Adjusting strain along [11-20] under uniaxial stress to reach a target mean nearest-neighbour distance for Ge (P6_3/mmc)

PBEsol calculations in GPAW are used to find the strain along [11-20] under uniaxial stress at which Ge (P6_3/mmc) has a mean nearest-neighbour distance of 2.4488 Å, to within 0.0005 Å. Only the settings -1, -0.5, 0, +0.5 and +1 % are open for runs.

Run 1 at 0 % yields 2.4575 Å. The value so far is too high. Since stretching a crystal usually moves its atoms apart, the next setting is −1 %, which gives 2.4490 Å. This is within the tolerance, so the search ends.